My aim was to find a crystal among 8 crystals of space group Pbam with a transverse speed of sound of 1.2 km/s, allowing a deviation of 0.1 km/s. Each candidate was calculated separately with MACE-MPA-0 in MACE 0.3.16. For each candidate, the mean nearest-neighbour distance is known from earlier calculations, as shown in the following table.

```
candidate    mean nearest-neighbour distance (Å)
Cd2SnO4                                    2.162
Ca2PbO4                                    2.253
Ba2SnO4                                    2.289
Zn2SiO4                                    1.875
Ca2SnO4                                    2.183
Ca2GeO4                                    2.056
Al2Ga2Bi2S9                                2.353
Nb2Se5                                     2.472
```

Since earlier results for crystals of space group Pbam show that a larger mean nearest-neighbour distance mostly means a lower transverse speed of sound, I used the mean nearest-neighbour distance to decide where to look next.

1. The search started with Ca2GeO4, whose transverse speed of sound turned out to be 4.0 km/s.
2. Since the result was above the target, I moved to a larger mean nearest-neighbour distance and tried Al2Ga2Bi2S9 (2.353 Å), which gave 2.3 km/s.
3. The value was too high. I therefore picked Nb2Se5, with a larger mean nearest-neighbour distance of 2.472 Å, and got 1.2 km/s.

This crystal matches the target of 1.2 km/s within the tolerance, which ended my search.